Adjusting biaxial strain in the (11-20) plane to reach a target minimum direct gap for GaN (wurtzite)

Goal: a minimum direct gap of 1.32 eV for GaN (wurtzite), within 0.03 eV, by adjusting the biaxial strain in the (11-20) plane. All runs use PBE in FLEUR MaX-R8.1. The geometries come from a prior relaxation carried out with PBEsol. Runs are possible at 0, +1.2, +2.4 and +3.6 %, and at no settings outside this list.

At 0 %, the first calculation yields 1.96 eV.
Because the first run, at the end of the range, gave a value that was too high, I could only move in one direction. I chose +2.4 % and obtained 1.53 eV.
A linear estimate from the last two runs puts the target near +3.6 %, so I run at +3.6 %, the closest setting available. It gives 1.31 eV.
This result is close enough to the target of 1.32 eV, and I end the search after three runs.